Search over pressure for a chosen density of MgB2 (P6/mmm)

At which pressure does the density of MgB2 (P6/mmm) come to 2.805 g/cm³, within 0.008 g/cm³? This was determined from PBE calculations in GPAW. Calculations can be carried out at 0, 3, 6 and 9 GPa only.

The initial run was done at 6 GPa and yields 2.753 g/cm³.

The value so far is too low. Since pressure raises the density, the next run uses 9 GPa, which gives 2.801 g/cm³.

With this, the tolerance is satisfied and the search was stopped.